### Target lattice parameter b for AlGa5As3P3 (Pm): search over the share of P replaced by N

It is to be determined at which share of P replaced by N a lattice parameter b of 3.556 Å ± 0.020 Å is obtained for AlGa5As3P3 (Pm). PET-MAD-S 1.6 calculations are run in UPET 0.3.1 for this. Runs can be performed at the following settings only: 0, 33.3, 66.7 and 100 %.

The first run is made at 66.7 %, and 3.707 Å is obtained. Too high a value is found, but one run does not show the direction. A second run at 100 % gives 3.547 Å. This result is accepted, as it falls within the tolerance of the target. The search required two runs. Between the runs, interpolation gives about 98.1 % for exactly 3.556 Å.